Calculations with PBE in GPAW are used to find the biaxial strain in the (010) plane at which the density of BaPI (Cc) comes to 4.347 g/cm³, allowing a deviation of 0.004 g/cm³. The available settings are restricted to 0, +0.8, +1.6 and +2.4 %, and no intermediate values can be computed.

The initial run is made at 0 %. It gives 4.404 g/cm³. At this stage the result is too high. It is known that stretching a crystal usually lowers its density, and the search therefore moves to +1.6 %, where the value is 4.345 g/cm³. It agrees with the target of 4.347 g/cm³ within the tolerance, which concludes the search. If one interpolates between the runs, the setting for exactly 4.347 g/cm³ is about +1.546 %.